Which of 12 crystals of three elements has a band gap of 1.251 eV, within 0.100 eV? The band gap is calculated with r2SCAN in GPAW 26.7.0, one candidate at a time. The crystal structures were relaxed beforehand with PBEsol.

Known values of the mean atomic mass are given for all candidates in the following table.

| candidate | structure | mean atomic mass (u) |
|---|---|---|
| HfSnO4 | Cmmm | 60.20 |
| Ti2MnIr | P4/mmm | 85.72 |
| Sn2TeSe | R-3m | 111.00 |
| GaInP2 | I-42d | 61.62 |
| Zn4S3O | Cm | 46.71 |
| SiGe2Sn | P-4m2 | 73.01 |
| NiPdSi2 | P4mm | 55.32 |
| Mg2ZnS3 | P-3m1 | 35.03 |
| Al2PbO4 | Ama2 | 46.45 |
| TaSi3C4 | P3m1 | 39.16 |
| Zn2NiAu | Heusler | 96.61 |
| Ge2N2O | Cmc2_1 | 37.85 |

Among crystals of three elements, those with a higher mean atomic mass have mostly been found to have a smaller band gap. The choice is guided accordingly. The search is begun with NiPdSi2, for which 0.000 eV is obtained. Since the result is too low, a lower mean atomic mass is required. The candidate Mg2ZnS3 (35.03 u) gives 2.176 eV. By a straight line through the last two points, the target lies near a mean atomic mass of 43.66 u. Al2PbO4, with 46.45 u, comes closest and gives 4.398 eV. With Al2PbO4, the distance to the target increases, so the mean atomic mass cannot be the only relevant quantity. The search is carried on. As the value lies above the target, Zn4S3O is selected, having a higher mean atomic mass of 46.71 u. It gives 1.225 eV. The crystal looked for is thus identified, its result matching the target of 1.251 eV.